Finding the strain along [100] under uniaxial stress at which Al2GaInO6 (Cm) reaches a set minimum direct gap

The aim is to find the strain along [100] under uniaxial stress at which Al2GaInO6 (Cm) has a minimum direct gap of 2.378 eV, to within 0.007 eV. The runs use PBE in Quantum ESPRESSO. The settings available for the runs are -1, -0.5, +0.5 and +1 %, and no others.

The search opens with a run at +0.5 %, which gives 2.308 eV. That is too low. One run does not show which way to go, so a second run follows at +1 %. It gives 2.277 eV.

Following a straight line through the two latest results, the target should lie near −0.63 %. The run at −0.5 %, the nearest setting, gives 2.377 eV. This is within the tolerance, so the search ends here.